## Finding a crystal with a chosen bulk modulus among crystals with the cubic perovskite structure

Which of these 11 crystals with the cubic perovskite structure has a bulk modulus of 36.4 GPa, within 5.0 GPa? The bulk modulus is calculated for one candidate at a time with SevenNet-0 in SevenNet.

From earlier calculations, we already know the formation energy of every candidate. The table lists them.

| candidate | formation energy (eV/atom) |
|---|---|
| CsNbSe3 | -0.76 |
| HfSnO3 | -2.46 |
| KMnH3 | -0.05 |
| RbMnH3 | 0.01 |
| LuCuO3 | -1.72 |
| ScInO3 | -1.82 |
| LaFeS3 | -1.16 |
| CsMnH3 | 0.08 |
| CsGaCl3 | -1.47 |
| BaTiO3 | -3.13 |
| SrZrO3 | -3.22 |

The choice is guided by earlier results for crystals with the cubic perovskite structure. There, crystals with a higher formation energy mostly had a lower bulk modulus. First up is CsNbSe3, with a bulk modulus of 57.0 GPa. The last result sits above the target. Next comes RbMnH3, with its higher formation energy of 0.01 eV/atom, and it gives 37.4 GPa. That fits the target of 36.4 GPa. The crystal is found after two runs.